Among 12 crystals of two elements, one with a band gap of 3.1 eV, to within 0.2 eV, is sought. Each candidate is calculated in turn with HSE06 in VASP 6.6.1. Before these calculations, all structures had been relaxed with PBE. Below, each candidate is listed with its known mean atomic mass.

```
candidate     structure  mean atomic mass (u)
SiO2              Fd-3m                 20.03
NiAs2              Pa-3                 69.51
NiCu2          fluorite                 61.93
SiGe5              P3m1                 65.21
Si2Ge              C2/c                 42.93
RhSi              P2_13                 65.50
Na2Te      antifluorite                 57.86
MgO               Pm-3n                 20.15
Si5Ge3             Cmm2                 44.79
ZrO2           I4_1/amd                 41.07
B6P                R-3m                 13.69
BP            rock salt                 20.89
```

Earlier results for crystals of two elements show that those with a higher mean atomic mass mostly have a smaller band gap. This trend guided the choice of candidates.

1. The search starts with SiGe5, which gives 0.8 eV.
2. Since the value is below the target, Si5Ge3 is chosen for its lower mean atomic mass of 44.79 u. Its result is 1.0 eV.
3. The result falls short of the target. BP, whose mean atomic mass is lower at 20.89 u, follows and gives 0.0 eV.
4. With BP, the result moves the wrong way despite the rule of thumb, so the mean atomic mass does not explain everything. The search proceeds. With the value too low, the next candidate is B6P, with a lower mean atomic mass (13.69 u). It yields 3.2 eV.

This crystal meets the target of 3.1 eV, so the search stops here.